Finding the right share of Ge replaced by Si for a chosen formation energy in Ge2Pb (P-6m2)

For Ge2Pb (P-6m2), the aim is a formation energy of 0.348 eV/atom, within 0.003 eV/atom. The question is what share of Ge replaced by Si gets there, and PET-OMat-S calculations in UPET answer it. The calculations can only be run at a fixed set of settings: 0, 12.5, 62.5, 75 and 100 %.

To begin with, a calculation at 62.5 % yields 0.337 eV/atom.

The value is below the target. With a single point the direction is unclear, so the next run is at 0 %, giving 0.215 eV/atom.

Wrong direction, then. Trying 100 %, on the other side, gives 0.381 eV/atom.

A linear estimate puts the target at about 80 %. With 75 % as the closest available setting, the calculation returns 0.354 eV/atom.

Neither 62.5 % nor 75 % lands within the tolerance, although these neighbouring settings give results on either side of 0.348 eV/atom. The nearer one is 75 %, with 0.354 eV/atom. Interpolating in a straight line, the target would be reached at about 71 %.